A volume per atom of 25.991 Å³, within 0.600 Å³, is sought among 14 crystals of space group C2/m. Candidates are calculated one after another with PBE in the unnamed plane-wave code. The table below gives the known mean atomic mass of every candidate.

```json
[
  {"candidate": "Sb4Te3Se3", "mean atomic mass (u)": 110.7},
  {"candidate": "NaLi3H8Cl4O4", "mean atomic mass (u)": 12.9},
  {"candidate": "Li2PdPt2SN8", "mean atomic mass (u)": 46.8},
  {"candidate": "KSn2BiO6", "mean atomic mass (u)": 58.1},
  {"candidate": "Fe3NiPt2", "mean atomic mass (u)": 102.7},
  {"candidate": "AuPd3Sn4", "mean atomic mass (u)": 123.9},
  {"candidate": "CaLaCu4Ge4", "mean atomic mass (u)": 72.4},
  {"candidate": "InAg3Bi2O6", "mean atomic mass (u)": 79.4},
  {"candidate": "Zr2CN", "mean atomic mass (u)": 52.1},
  {"candidate": "Si3C", "mean atomic mass (u)": 24.1},
  {"candidate": "TiNb2Al8", "mean atomic mass (u)": 40.9},
  {"candidate": "Ge4Sn", "mean atomic mass (u)": 81.8},
  {"candidate": "Ca4NbSbS8", "mean atomic mass (u)": 45.1},
  {"candidate": "TiNbMo2O8", "mean atomic mass (u)": 38.4}
]
```

Earlier results for crystals of space group C2/m suggest a rule. A higher mean atomic mass mostly comes with a larger volume per atom. Candidates were chosen with this in mind.

The search begins with NaLi3H8Cl4O4, which gives 12.390 Å³.

This falls short of the target. Ge4Sn is chosen next, since its mean atomic mass of 81.8 u is higher. The result is 26.229 Å³.

This is the crystal that was looked for. No further crystals were checked.